## YAl3O6 (R3): choosing the strain along [0001] under uniaxial stress to obtain a given minimum direct gap

For YAl3O6 (R3), the aim is a minimum direct gap of 8.22 eV, within 0.01 eV, and the quantity to be varied is the strain along [0001] under uniaxial stress. The calculations were carried out at the HISS level in the unnamed plane-wave code. Calculations are, however, available only at 0, +0.75, +1.5 and +2.25 %, so the answer must be drawn from these settings alone.

The first run, at 0 %, gives 8.13 eV. +1.5 % is taken next, because the first run, made at the outermost setting, returned a value that was too low and so left only one direction open. The value at +1.5 % is 8.24 eV. With the target enclosed by the runs at 0 % and +1.5 %, the calculation is repeated at +0.75 %, which gives 8.19 eV. The available settings do not permit the target to be met. The results for +0.75 % and +1.5 %, which are neighbours, lie on either side of 8.22 eV, yet each misses it by more than the tolerance. +1.5 % gives the closest value, 8.24 eV. A straight line between the two results crosses the target at around +1.20 %.

The table that follows sets out all of these runs in the sequence in which they were performed.

```
strain (%)  minimum direct gap (eV)
0                              8.13
1.5                            8.24
0.75                           8.19
```